## Finding a target maximum zone-centre phonon frequency without LO shift in crystals that contain titanium

This search covers 15 crystals that contain titanium. The target is a maximum zone-centre phonon frequency without LO shift of 341.98 cm⁻¹, within 20.00 cm⁻¹, and each candidate gets its own PW91 run in SIESTA 5.4.2. Earlier calculations give the mean nearest-neighbour distance of each candidate. They are listed below.

| candidate | mean nearest-neighbour distance (Å) |
|---|---|
| Ti2O3 (R-3c) | 2.0158 |
| TiAl2Ag (P4/mmm) | 2.8228 |
| TiO2 (P3_221) | 1.8196 |
| Ti2N2O (Cmc2_1) | 1.8595 |
| TiIrO4 (Cmmm) | 1.9868 |
| TiAl3 (I4/mmm) | 2.7245 |
| BaCaTi2O6 (P4mm) | 2.0450 |
| TiN (rock salt) | 2.1286 |
| BaTiO3 (P4mm) | 2.0985 |
| BaTiO3 (cubic perovskite) | 2.1761 |
| TiO2 (rutile) | 1.9597 |
| TiTaN2 (Imm2) | 2.1954 |
| TiPd (CsCl type) | 2.7482 |
| TiNbO4 (Cmmm) | 2.0002 |
| Sr2TiNbSe6 (P4/mmm) | 2.7264 |

Among crystals that contain titanium, mean nearest-neighbour distance and maximum zone-centre phonon frequency without LO shift mostly move in opposite directions: a larger mean nearest-neighbour distance tends to mean a lower maximum zone-centre phonon frequency without LO shift. This guides our choice.

The search begins with TiIrO4. The result is 749.39 cm⁻¹.

The value is above the target. We move to a larger mean nearest-neighbour distance and try TiAl3 (2.7245 Å), which gives 340.48 cm⁻¹.

This is the crystal we wanted. We stop here.